At which biaxial strain in the (0001) plane does the density of CdPbTeSe (R3m) reach 7.701 g/cm³, within 0.008 g/cm³? PET-MAD-S 1.6 calculations in UPET are used to find out. Runs are available only at -1.5, -1, -0.5 and 0 %.

The search starts at 0 %, where the value is 7.603 g/cm³.

The result so far is too low. Since stretching a crystal usually lowers its density, the next run uses -0.5 %, which gives 7.643 g/cm³.

From the last two runs, a straight line places the target at roughly -1.22 %, so the nearest available setting, -1 %, is run next and gives 7.681 g/cm³.

Moving on in the same direction to -1.5 % gives 7.719 g/cm³.

Neither -1.5 % nor -1 % gives a result within the tolerance, although the target of 7.701 g/cm³ falls between them. These are neighbouring settings, so no other choice remains. The closest result is 7.719 g/cm³, for -1.5 %, and a straight line between the two points reaches the target at about -1.26 %.

For reference, the runs are listed below in the order performed.

| strain (%) | density (g/cm³) |
|---|---|
| 0 | 7.603 |
| -0.5 | 7.643 |
| -1 | 7.681 |
| -1.5 | 7.719 |